This search determines which of 12 films that contain barium reaches an ionisation energy of 5.0 eV within 0.1 eV. The ionisation energy is obtained with r2SCAN in GPAW 26.7.0, for one candidate per run. For each candidate, the band gap from earlier calculations is as follows.

| candidate | crystal structure | film | band gap (eV) |
|---|---|---|---|
| BaGeO3(001) | P2_12_12_1 | 6.4 Å | 4.24 |
| BaSe2(010) | C2/c | 9.6 Å | 1.18 |
| BaTeS2(100) | P-42_1m | 3.6 Å | 1.23 |
| BaAg2SnS4(010) | I222 | 10.7 Å | 1.59 |
| Ba2TaBiO6(010) | C2/m | 6.1 Å | 3.40 |
| BaNa2S2(11-20) | P-3m1 | 6.8 Å | 2.50 |
| BaH2(100) | Pnma | 9.9 Å | 3.21 |
| BaSe(001) | rock salt | 16.7 Å | 2.27 |
| BaMgSi(100) | P4/nmm | 4.6 Å | 0.50 |
| BaClF(100) | P4/nmm | 6.5 Å | 5.32 |
| Ba2YNbO6(110) | Fm-3m | 12.0 Å | 2.92 |
| CsBaI3(010) | Pnma | 10.5 Å | 4.17 |

For films that contain barium, earlier results indicate that band gap and ionisation energy mostly rise together: a larger band gap goes with a higher ionisation energy. This relation is used to select candidates. The first candidate is BaMgSi(100). Its ionisation energy is 1.9 eV. The value is too low. BaGeO3(001), with its larger band gap of 4.24 eV, is calculated next and yields 5.4 eV. Assuming a linear relation between the last two points gives 3.81 eV. The remaining candidate closest to this in band gap is CsBaI3(010) (4.17 eV). Its value is 6.1 eV. CsBaI3(010) moves the result in the wrong direction. The rule based on band gap does not hold in this case, and the search is continued. Since the value exceeds the target, the search moves to a smaller band gap. BaNa2S2(11-20), at 2.50 eV, gives 4.4 eV. The two most recent results, on a straight line, reach the target at a band gap of approximately 3.09 eV. Calculated next: BaH2(100) (3.21 eV), with 5.0 eV. The result agrees with the target of 5.0 eV within the tolerance. This crystal is therefore the one sought, found after five runs.